# Choice of share of Zn replaced by Mg for a target band gap of Zn5CdSe6 (P3m1)

For Zn5CdSe6 (P3m1), the share of Zn replaced by Mg giving a band gap of 1.873 eV (within 0.050 eV) is determined by r2SCAN+D4 calculations in the unnamed plane-wave code. Runs can be made at 0, 20, 60, 80 and 100 % and at no other settings.

We start at 80 % and obtain 2.127 eV.

Since the value is too high and one point gives no direction, 100 % is tried next, giving 2.420 eV.

By linear estimate from the last two runs, the target lies at about 63 %. The run at 60 %, the nearest setting available, gives 1.903 eV.

This satisfies the target within tolerance, and the search ends.

All runs described above, in the order performed:

| share replaced (%) | band gap (eV) |
|---|---|
| 80 | 2.127 |
| 100 | 2.420 |
| 60 | 1.903 |